The target is a Fermi velocity of 4.06 ×10⁵ m/s for Cd2TeSe (P-6m2), within 0.02 ×10⁵ m/s. The setting to vary is pressure. Each run uses PBE in VASP 6.6.1. The settings at which a calculation may be performed are restricted to 0, 1.5, 3, 4.5 and 6 GPa.

At 0 GPa, the first run yields 3.75 ×10⁵ m/s.

The first run used a setting at one end of the range. Its result was too low. Only settings on one side remain. The next run uses 1.5 GPa. It gives 3.84 ×10⁵ m/s.

Draw a straight line through the last two results. It meets the target near 5.2 GPa. The closest setting is 4.5 GPa, which gives 4.06 ×10⁵ m/s.

This result is within the tolerance. In total the search used three runs.

Here are all the runs described above. They are listed in the order they were made.

| pressure (GPa) | mean Fermi velocity (×10⁵ m/s) |
|---|---|
| 0 | 3.75 |
| 1.5 | 3.84 |
| 4.5 | 4.06 |